# Which biaxial strain in the (001) plane gives Mg3ZnO4 (Pm-3m) the wanted minimum direct gap

We search for the biaxial strain in the (001) plane that brings the minimum direct gap of Mg3ZnO4 (Pm-3m) to 3.21 eV, with a tolerance of 0.01 eV. Each run uses PBEsol+U in Quantum ESPRESSO. All structures had been relaxed beforehand with PBE. The calculations can be set up for the following settings and no others: -1, 0, +1 and +2 %.

The search begins at 0 %, with a result of 3.14 eV. This is too low, and one run does not show which way to go. A second run at +2 % gives 2.91 eV. Fitting a straight line to the last two results puts the target near -0.6 %. The run at -1 %, the nearest setting, gives 3.21 eV. This falls within the tolerance. The search is complete after three runs.